For CoPt2Si6 (I4/mmm), the shear strain between [100] and [001] giving a mean nearest-neighbour distance of 2.379 Å, within 0.001 Å, is located through PBEsol calculations in VASP. The available settings are limited to 0, +2.25, +4.5 and +6.75 %. No other values can be run.

A first calculation at 0 % yields 2.394 Å.

The first run already used a setting at the end of the range, and its value came out too high. That leaves only the settings on one side of it, so the next run uses +2.25 %. It gives 2.387 Å.

A straight-line estimate gives about +4.8 %. The nearest setting, +4.5 %, yields 2.379 Å.

That meets the target within the tolerance. The search stops here after three runs.

The table below lists all runs described above, in the order in which they were made.

| strain (%) | mean nearest-neighbour distance (Å) |
|---|---|
| 0 | 2.394 |
| 2.25 | 2.387 |
| 4.5 | 2.379 |